## Selection of films that contain zinc by ionisation energy

The question addressed here is which of 8 films that contain zinc has an ionisation energy of 5.138 eV, within 0.030 eV. The ionisation energy is calculated for one candidate at a time with PBEsol in GPAW. Structural relaxation preceded these calculations and was performed with LDA.

The band gaps of the candidates are known from previous calculations and are given below.

```
candidate	crystal structure	film	band gap (eV)
ZnHg2Te2S(010)	–	13 Å, S at the surface	0.3
ZnHg2Te3(010)	–	13 Å, Te at the surface	0.7
Mg2ZnO3(10-10)	P-3m1	5.1 Å	1.9
LiZnSb(11-20)	P6_3mc	4.3 Å	1.0
ZnCdO2(11-20)	R3m	8.3 Å	0.8
ZnHg2Te2Se(010)	–	13 Å, Se at the surface	0.5
ZnCd2Te2Se(010)	Imm2	8.7 Å	1.2
Li3Zn2SbO6(010)	C2/m	13.4 Å	2.5
```

In films that contain zinc, a larger band gap has usually been associated with a higher ionisation energy. This observation, limited to films that contain zinc, guides the order in which candidates are examined.

The search begins with ZnHg2Te2Se(010), for which the calculation gives 5.013 eV.

Since the value falls short of the target, the search turns to a crystal with a larger band gap, namely ZnHg2Te3(010) (0.7 eV). The result is 4.831 eV.

For ZnHg2Te3(010), the result moved away from the target in spite of the rule of thumb. Evidently the band gap is not all that matters, and further candidates are considered. As the result is too low, ZnCd2Te2Se(010) is chosen next, its band gap of 1.2 eV being larger. It produces 5.155 eV.

Accordingly, this is the crystal sought, and no further candidates need to be examined.